The search covers 9 crystals of space group P2_1/c and seeks a density of 6.5 g/cm³, within 0.3 g/cm³, using PBE in the unnamed code for one candidate after another.

The following table lists the mean atomic mass of each candidate, which is already known.

| candidate | mean atomic mass (u) |
|---|---|
| C2S3 | 24 |
| PN | 22 |
| ZrO2 | 41 |
| HfO2 | 70 |
| Na | 23 |
| Ta2F | 127 |
| SnO2 | 50 |
| P | 31 |
| CuO | 40 |

The search relies on a trend from earlier results for crystals of space group P2_1/c: where the mean atomic mass is higher, the density is mostly higher as well.

PN comes first and gives 3.7 g/cm³.

The result falls short of the target. The search moves to a higher mean atomic mass and takes SnO2 (50 u), which gives 6.6 g/cm³.

This matches the target of 6.5 g/cm³, and the search ends after two runs.